Objective: a bulk modulus of 372 GPa ± 8 GPa among 11 crystals of space group R32. Method: PBEsol in Quantum ESPRESSO 7.5, one candidate per run. Table of formation energies for all candidates, taken from earlier calculations:

| candidate | formation energy (eV/atom) |
|---|---|
| KZn2BO3F2 | -2.166 |
| W3PN2 | -0.097 |
| Al2Ru3Mo3 | -0.166 |
| TaW2N3 | -0.658 |
| Ta2VN3 | -1.356 |
| ScGaO3 | -2.732 |
| LiTa2AgO6 | -2.380 |
| Al2W3Mo3 | -0.160 |
| AlInO3 | -2.302 |
| VMo2N3 | -0.862 |
| TaV2N3 | -1.367 |

The choice of candidates follows a trend seen earlier for crystals of space group R32. Where the formation energy is higher, the bulk modulus is mostly higher as well.

The search begins with TaW2N3, for which the result is 393 GPa. Since the result is above target, VMo2N3 is chosen for its lower formation energy of -0.862 eV/atom. It gives 376 GPa. The value agrees with 372 GPa within tolerance, which identifies this crystal as the one being searched for.